At which share of Ba replaced by Sr does the density of Ba3Sc2S6 (I4/mmm) reach 3.510 g/cm³, within 0.030 g/cm³? Calculations with PET-MAD-S 1.6 in UPET 0.3.1 can answer this. Runs were possible at a fixed set of settings only. These were 0, 33.3, 66.7 and 100 %.

A first calculation at 66.7 % gives 3.420 g/cm³. The result is below the target. We need a second point to learn the direction. At 100 %, we get 3.205 g/cm³. The value moved away from the target. The next run is at 33.3 %, in the other direction. The result is 3.571 g/cm³. No setting hits the target. 33.3 % and 66.7 % sit next to each other, and their results bracket 3.510 g/cm³. Both miss by more than the tolerance allows. 33.3 % comes closest, at 3.571 g/cm³. Drawing a straight line between them puts the target near 47 %.